Volume per atom of GaN (wurtzite) as a function of biaxial strain in the (0001) plane

Aim: to find the biaxial strain in the (0001) plane at which the volume per atom of GaN (wurtzite) reaches 11.84 Å³, within 0.03 Å³. Method: r2SCAN calculations in GPAW. Only the settings -1.5, -0.75, 0, +0.75 and +1.5 % are available for the calculations.

Run 1, at 0 %, gives 11.69 Å³. The current result is too low. It is known that stretching a crystal usually gives it more volume, so the search moves to +1.5 %, where the value is 11.94 Å³. Drawing a straight line through the two latest results puts the target near +0.90 %, so the next run is at +0.75 %. It gives 11.82 Å³. With this result inside the tolerance, the search is concluded.